Finding the biaxial strain in the (001) plane that gives Cd2Hg2Te2SeS (Pmm2) a set mean nearest-neighbour distance

Target: a mean nearest-neighbour distance of 2.640 Å for Cd2Hg2Te2SeS (Pmm2), within 0.001 Å. Calculations with LDA in CP2K 2026.2 search over biaxial strain in the (001) plane. Available settings for runs: -1, -0.5, 0, +0.5 and +1 %, and none in between.

Starting at 0 % gives 2.635 Å. The current value is too low. As stretching a crystal usually moves its atoms apart, the search steps to +0.5 % and obtains 2.638 Å.

A linear estimate from the last two runs puts the target near +0.83 %. The closest setting, +1 %, yields 2.640 Å. That meets the target of 2.640 Å within tolerance. The search stops here, after three runs.